Among 10 crystals that contain oxygen, we searched for one with a minimum direct gap of 3.3 eV to within 0.1 eV. Each candidate was calculated in turn with optB88-vdW as implemented in SIESTA. The geometries come from an earlier relaxation with HSE06.

Each candidate is listed below with its known mean atomic mass.

| candidate | structure | mean atomic mass (u) |
|---|---|---|
| Mg2GeO4 | I-42d | 26 |
| TiGeO4 | I-4 | 31 |
| Ca2SnO4 | Pbam | 38 |
| GeCO4 | I-4 | 25 |
| GeSnO4 | I-4 | 43 |
| BiO2 | C2/c | 80 |
| NbAlPb2O6 | Fm-3m | 63 |
| ZnSiO3 | R-3 | 28 |
| V2Zn2O7 | C2/m | 31 |
| SiGeO4 | I-4 | 27 |

For crystals that contain oxygen, earlier results indicate that the minimum direct gap is mostly smaller where the mean atomic mass is higher. The choice of candidates follows this trend.

BiO2 was calculated first and gave a minimum direct gap of 1.3 eV. With the result below the target, we turned to GeSnO4, whose mean atomic mass of 43 u is lower. It yielded 3.2 eV. The target was reached with GeSnO4, at 3.2 eV.